At which strain along a shortest lattice vector under uniaxial stress does the ionisation energy of B2PN (single layer) come to 4.562 eV, within 0.030 eV? I tried to answer this with PBEsol calculations in Quantum ESPRESSO. I could only run the calculations at -1.6, -0.8, 0, +0.8 and +1.6 %, so the answer has to come from those settings.

I began with 0 %, which gives 4.868 eV.

Since the value is too high and one run cannot show the direction, I added a run at -0.8 %. It gives 4.716 eV.

A straight line through the last two runs reaches the target at about -1.61 %. The nearest setting available is -1.6 %, and it gives 4.556 eV.

This falls within the tolerance, and I stopped there.

Laid out in one place, and in the order in which they were made, the runs look like this.

\begin{tabular}{lr}
\hline
strain (\%) & ionisation energy (eV) \\
\hline
0 & 4.868 \\
-0.8 & 4.716 \\
-1.6 & 4.556 \\
\hline
\end{tabular}